At which strain along [100] under uniaxial stress does SiGeSn2O8 (Pmmm) attain a minimum direct gap of 1.064 eV, within 0.010 eV? The question was addressed by a series of PBE calculations in VASP. The runs are restricted to the settings -1.6, -0.8, +0.8 and +1.6 %.

At +0.8 %, the first calculation yielded 0.873 eV. Being below the target, this value calls for a second run to show which way to go. At +1.6 %, 0.810 eV was obtained. From a straight line through the last two points, the target is expected at approximately −1.63 %, so the nearest available setting, −1.6 %, was used next, giving 1.061 eV. The target of 1.064 eV is thereby met within the tolerance, and the search was stopped.

The runs are summarised below in chronological order.

```
strain (%)	minimum direct gap (eV)
0.8	0.873
1.6	0.810
-1.6	1.061
```